# Finding the strain along [1-100] under uniaxial stress that gives Pd3P2S8 (P-3m1) a chosen density

My aim was to find the strain along [1-100] under uniaxial stress for which the density of Pd3P2S8 (P-3m1) comes to 3.50 g/cm³ with an accuracy of 0.01 g/cm³. I did this with PET-MAD-S 1.6+D3(BJ) in UPET 0.3.1. My calculations are limited to the settings -3, -1.5, 0, +1.5 and +3 %.

For a starting point I chose 0 %. This gave 3.57 g/cm³. Because stretching a crystal usually lowers its density, and my value was too high, I tried +1.5 % next and obtained 3.53 g/cm³. Using the last two runs for a linear estimate, I expected the target at roughly +2.6 %. At +3 %, the closest setting I had, the result was 3.50 g/cm³. That is close enough to the target of 3.50 g/cm³, and the search ended after three runs.